## Searching among crystals of space group C2 for a crystal with a chosen refractive index

Calculations at the PBEsol level in VASP 6.6.1 are used here to find, one by one, which of 14 crystals of space group C2 has a refractive index of 3.01, within 0.05.

Listed here is band gap for the candidates, as found in earlier calculations.

<table>
<tr><th>candidate</th><th>band gap (eV)</th></tr>
<tr><td>SiGeSn2Se4S4</td><td>1.57</td></tr>
<tr><td>Ti2GeO6</td><td>3.81</td></tr>
<tr><td>TiSi2O6</td><td>4.27</td></tr>
<tr><td>B3BiO6</td><td>3.87</td></tr>
<tr><td>K2GeSnO4</td><td>2.45</td></tr>
<tr><td>BaSrC4S4N4</td><td>3.69</td></tr>
<tr><td>ZrSi2O6</td><td>5.18</td></tr>
<tr><td>Al2Au2SeS3</td><td>1.60</td></tr>
<tr><td>HfSi2O6</td><td>5.07</td></tr>
<tr><td>Ti2SiO6</td><td>3.63</td></tr>
<tr><td>MgZn3Si4O12</td><td>3.72</td></tr>
<tr><td>SiGe2SnO8</td><td>2.91</td></tr>
<tr><td>Cu2B2SeS3</td><td>1.47</td></tr>
<tr><td>ScInSi2O7</td><td>3.59</td></tr>
</table>

For crystals of space group C2, earlier results indicate that refractive index mostly falls where band gap is larger. The search uses this to pick candidates.

1. The search begins with Ti2SiO6, which gives 1.79.
2. Too low. Next is Cu2B2SeS3, whose band gap of 1.47 eV is smaller, with a result of 2.99.

Being within the tolerance, this crystal concludes the search.